Using r2SCAN in GPAW, we search for the strain along [0001] under uniaxial stress at which the minimum direct gap of Mg4SiGeO8 (P3m1) equals 4.878 eV to within 0.010 eV. The calculations, however, can be carried out only at -1.6, -0.8, 0, +0.8 and +1.6 %, so any answer has to come from among these settings.

The first run, at 0 %, gives 4.825 eV. This is too low, and a single run does not tell us which way to move, so we make a second run at -1.6 %. It gives 4.929 eV. By a linear estimate from the last two runs, the target should lie at about -0.82 %. The run at -0.8 %, the nearest setting available, gives 4.880 eV. This meets the target of 4.878 eV within the tolerance, which brings the search to an end.

It is helpful to see the whole sequence at once, so the table below gives each run described above in the order in which it was carried out.

```
strain (%)  minimum direct gap (eV)
0                             4.825
-1.6                          4.929
-0.8                          4.880
```